This page records a search among 11 crystals of two elements for a density of 12.6 g/cm³ (tolerance 0.4 g/cm³). Each candidate was calculated individually with PBE as implemented in VASP 6.6.1.

The mean atomic mass is available for all candidates and is tabulated here.

```json
[
  {"candidate": "WS (NiAs type)", "mean atomic mass (u)": 107.95},
  {"candidate": "Ta2Be (F-43m)", "mean atomic mass (u)": 123.64},
  {"candidate": "Na2H5 (I4/m)", "mean atomic mass (u)": 7.29},
  {"candidate": "BaCa2 (I4/mmm)", "mean atomic mass (u)": 72.50},
  {"candidate": "Ti4B (I-43m)", "mean atomic mass (u)": 40.46},
  {"candidate": "PdOs (CsCl type)", "mean atomic mass (u)": 148.32},
  {"candidate": "Hf4C (P-3m1)", "mean atomic mass (u)": 145.19},
  {"candidate": "B3N (R3m)", "mean atomic mass (u)": 11.61},
  {"candidate": "Si2Ge (R3m)", "mean atomic mass (u)": 42.93},
  {"candidate": "ZnTl2 (I4mm)", "mean atomic mass (u)": 158.05},
  {"candidate": "Cs2Cl (R-3m)", "mean atomic mass (u)": 100.42}
]
```

Within crystals of two elements, the mean atomic mass and the density have mostly risen together in earlier results, those with a higher mean atomic mass having a higher density. The next candidate is chosen accordingly.

The first candidate is BaCa2, whose density comes out as 2.4 g/cm³. As the result falls short of the target, the search moves to a higher mean atomic mass. The next candidate, PdOs (148.32 u), yields 16.6 g/cm³. Linear estimate from the last two points: target at a mean atomic mass of about 126.96 u. Closest remaining candidate: Ta2Be, at 123.64 u. Result: 10.7 g/cm³. Linear estimate from the last two results: a mean atomic mass of about 131.59 u. The closest remaining candidate is Hf4C, at 145.19 u. It gives 12.7 g/cm³. Since the value is within the tolerance, this crystal is identified as the one sought, and no further candidates need to be examined.